A target minimum optical phonon frequency among crystals of three elements

Which of 12 crystals of three elements has a minimum optical phonon frequency of 188 cm⁻¹, within 6 cm⁻¹? We calculated the minimum optical phonon frequency for one candidate at a time with PBEsol in Quantum ESPRESSO.

The table gives the bulk modulus of each candidate, taken from earlier calculations.

| candidate | bulk modulus (GPa) |
|---|---|
| MgCdS2 (R3m) | 59.2 |
| BaNaP (P-62m) | 36.5 |
| TiSi3C4 (Amm2) | 203.3 |
| MgNiAs (half-Heusler) | 102.4 |
| Sr3SbCl3 (Pm-3m) | 30.1 |
| ZnCdSe2 (P-4m2) | 58.1 |
| CdAl2O4 (spinel) | 186.7 |
| YScN2 (P-4m2) | 132.2 |
| ZrNiGe (half-Heusler) | 152.7 |
| AlAgTe2 (P-4m2) | 50.7 |
| AlCuPt2 (P4/mmm) | 224.8 |
| NbWMo2 (Heusler) | 267.9 |

Among earlier results for crystals of three elements, those with a higher bulk modulus mostly have a higher minimum optical phonon frequency, which guides the choice here.

First up is Sr3SbCl3: its minimum optical phonon frequency comes out at 45 cm⁻¹. Since the value falls short, we chose TiSi3C4, with a higher bulk modulus of 203.3 GPa, and obtained 185 cm⁻¹. So this is the one, and the search is complete after two runs.